We want to know at what share of Hf replaced by Zr the lattice parameter a of HfNiSn (half-Heusler) comes to 6.061 Å, give or take 0.001 Å. To find out, we run PBEsol in VASP. Calculations are limited to this set: 0, 25, 50 and 75 %.

The first run, at 0 %, gives 6.034 Å. The first run used the setting at one end of the range, and its result was too low. That leaves only the settings on one side, so the next run uses 50 %, which gives 6.052 Å. A linear estimate from the last two runs points to about 75 %. We take 75 %, the closest available setting, and get 6.061 Å. That is close enough to 6.061 Å, and the search ends after three runs.